The question is: what pressure brings the mean nearest-neighbour distance of MgReBiSb (I4/mmm) to 2.9027 Å, to within 0.0008 Å? The calculations use PBEsol in VASP 6.6.1. The available settings are 0, 1, 2 and 3 GPa. Values between them cannot be run.

At 2 GPa, the first run gives 2.8969 Å. The next run uses 0 GPa and gives 2.9081 Å. This choice follows from two facts: the value so far is too low, and pressure usually brings the atoms closer together.

A straight line through the last two runs reaches the target at about 1.0 GPa. The nearest available setting is 1 GPa, and it gives 2.9024 Å. This lies within the tolerance around the target, and the search is complete after three runs.